The target is a volume per atom of 11.86 Å³ ± 0.01 Å³ for MgGeN2 (P3m1). The strain along [0001] under uniaxial stress is varied, and each setting is evaluated with r2SCAN+D3(BJ) in VASP. Only the settings -1.6, -0.8, 0, +0.8 and +1.6 % can be used for the runs.

The search was started at +1.6 %, where a value of 11.98 Å³ was obtained.
It is known that stretching a crystal usually gives it more volume. Because the current value is too high, 0 % was chosen next, and it yielded 11.86 Å³.
The required value of 11.86 Å³ is reproduced within the tolerance. No further settings were tried.